Looking for the strain along [11-20] under uniaxial stress that puts the volume per atom of SiC (NiAs type) at 8.425 Å³ to within 0.010 Å³, using PBE calculations in VASP. The available settings are limited to -2, -1, 0, +1 and +2 %, and the answer must be sought among these.

We started at +1 % and got 8.555 Å³. With the value too high and knowing that stretching a crystal usually gives it more volume, we step over to -1 %. That run gives 8.426 Å³. This falls within the tolerance of the target, and the search ends after two runs.